I want to know at which biaxial strain in the (0001) plane the volume per atom of Ge3N4 (P6_3/m) comes to 12.69 Å³, within 0.02 Å³. To find out, I run PBEsol calculations in GPAW. I can only run the calculation at the following settings: 0, +0.5, +1 and +1.5 %.

At 0 % the calculation gives 12.55 Å³. My result is too low at this point. Since stretching a crystal usually gives it more volume, the next setting should be +0.5 %. It gives 12.65 Å³. The last step went the right way but not far enough, so I go further, to +1 %. It gives 12.75 Å³. Neither +0.5 % nor +1 % gives a result within the tolerance, although the target of 12.69 Å³ lies between them and no setting is available in between. The closest is +0.5 % with 12.65 Å³. Interpolating linearly, I estimate that the target is reached at about +0.70 %.